At which pressure does K2CuAs (Cmcm) attain a minimum direct gap of 1.231 eV, within a tolerance of 0.005 eV? Calculations with optB88-vdW in SIESTA are used to answer this. Calculations are available only at the following settings: 0, 1.5, 3 and 4.5 GPa.

At 0 GPa, the starting point, the calculation returns 1.321 eV. At the extreme setting used first, the computed value is too high. The remaining settings lie on a single side, and 1.5 GPa is taken next. It gives 1.293 eV. On a linear estimate from the last two runs, the target lies near 4.8 GPa. The closest setting available is 4.5 GPa, and the result there is 1.229 eV. The deviation from 1.231 eV is within the tolerance. The search is therefore complete after three runs.